Target: mean nearest-neighbour distance of Cu3Sn (Pmmn) equal to 2.6314 Å, tolerance 0.0020 Å. Variable: share of Cu replaced by Ni. Method: MACE-MPA-0. Program: MACE 0.3.16. Runs are available only at the following settings: 0, 16.7, 50 and 100 %.

The first run is made at 0 % and gives 2.6364 Å.

First run: boundary setting, value too high. Consequently only one direction is open. The next run, with 50 %, returns 2.6130 Å.

From a linear estimate the target lies at about 11 %. At 16.7 %, the nearest available setting, the value is 2.6269 Å.

0 % and 16.7 % are neighbouring settings, and the target of 2.6314 Å lies between their results. Neither result is within the tolerance. The closer one is obtained with 16.7 %: 2.6269 Å. Linear interpolation between the two results reaches the target at about 9 %.